The task is to determine the biaxial strain in the (0001) plane that brings the minimum direct gap of ZrTiS4 (P-3m1) to 0.742 eV, allowing a deviation of 0.008 eV. Each run is an r2SCAN calculation in Quantum ESPRESSO 7.5. The geometries used here come from an earlier relaxation with r2SCAN+D3(BJ). Consider only -2.4, -1.2, 0, +1.2 and +2.4 %, since runs at any other setting are not possible here.

A first calculation at 0 % gives 0.652 eV. The value is below the target, and a single point gives no direction. We therefore try +2.4 %, which gives 0.499 eV.

The line through the two most recent results meets the target at roughly -1.4 %. Rounded to an available setting, this is -1.2 %, giving 0.739 eV. The result is within the tolerance of the target value, so no further run is needed. The search took three runs.

The complete sequence of runs is summarized below.

```
strain (%)  minimum direct gap (eV)
0                             0.652
2.4                           0.499
-1.2                          0.739
```